The share of Lu replaced by Sc is sought at which the mean nearest-neighbour distance of Lu3TaO7 (C222_1) comes to 2.0291 Å (tolerance 0.0030 Å). Method: PBEsol in VASP. Only the settings 0, 33.3, 66.7, 83.3 and 100 % are available for runs.

Start at 33.3 %, which gives 2.0388 Å. The value exceeds the target. A second run at 0 %, to find the direction, gives 2.0743 Å. That went the wrong way, so 66.7 % is tried instead and gives 2.0221 Å. The search ends without a match. The results for 33.3 % and 66.7 % enclose 2.0291 Å, yet both miss the tolerance, 66.7 % being closer with 2.0221 Å. A straight line gives about 53 %.